A crystal with a work function of 5.87 eV, within 0.03 eV, was sought among 11 sheets that contain tin. The work function was calculated for one candidate after another with PBE in GPAW 26.7.0. From earlier calculations, the following values of mean nearest-neighbour distance are available for the candidates:

```json
[
  {"candidate": "WSnS4", "mean nearest-neighbour distance (Å)": 2.455},
  {"candidate": "GeSnTeSeS2", "mean nearest-neighbour distance (Å)": 2.575},
  {"candidate": "VRhSn2Te6", "mean nearest-neighbour distance (Å)": 2.734},
  {"candidate": "TaSnSe2S2", "mean nearest-neighbour distance (Å)": 2.568},
  {"candidate": "ZrTaSnSe6", "mean nearest-neighbour distance (Å)": 2.643},
  {"candidate": "Zr2Sn2Te3Se5", "mean nearest-neighbour distance (Å)": 2.740},
  {"candidate": "VSnS4", "mean nearest-neighbour distance (Å)": 2.430},
  {"candidate": "ZrHfSn2Se8", "mean nearest-neighbour distance (Å)": 2.705},
  {"candidate": "VSnSe2S2", "mean nearest-neighbour distance (Å)": 2.487},
  {"candidate": "Sn2Te2SeS", "mean nearest-neighbour distance (Å)": 2.750},
  {"candidate": "NbSnSe2S2", "mean nearest-neighbour distance (Å)": 2.569}
]
```

The candidates were chosen with the help of earlier results for sheets that contain tin, in which a larger mean nearest-neighbour distance mostly goes together with a smaller work function.

For VSnS4, the first candidate, the work function came out as 6.03 eV. Too high a result was obtained, and the next candidate, VSnSe2S2, was picked for its larger mean nearest-neighbour distance of 2.487 Å. Its result is 5.68 eV. From a straight line through the last two results, a mean nearest-neighbour distance of about 2.456 Å would be needed. WSnS4, with 2.455 Å, is the closest of those left and gave 5.90 eV. This agrees with the target of 5.87 eV within the tolerance, and the search was concluded with this crystal. In total, three runs were made.